The aim is to determine the biaxial strain in the (100) plane at which the mean nearest-neighbour distance of MnRuP2 (P2_1/m) reaches 2.250 Å to within 0.001 Å. The question is addressed through calculations with PET-MAD-S 1.6 in UPET 0.3.1. Runs were possible at -4.5, -3, -1.5 and 0 % only, and the discussion below is confined to these settings.

The search begins at 0 %, where the result is 2.266 Å. At -3 %, the calculation gives 2.250 Å. This setting was selected because the preceding value was too high and because stretching a crystal usually moves its atoms apart. The result agrees with the target of 2.250 Å to within the tolerance, so no further runs are required.